The task is to find the biaxial strain in the (110) plane that brings the volume per atom of TiCu (P4/nmm) to 14.13 Å³, within 0.02 Å³. Each run is a calculation with PBEsol in GPAW. Only the settings -0.75, 0, +0.75 and +1.5 % can be computed. Values between them are not available.

We begin at -0.75 %. The result is 13.74 Å³.

So far the result is too low. It is known that stretching a crystal usually gives it more volume. The search therefore moves to 0 %. The value there is 13.87 Å³.

A straight line through the last two runs reaches the target at about +1.50 %. The nearest available setting is +1.5 %. It gives 14.13 Å³.

This is within the tolerance. No further run is needed.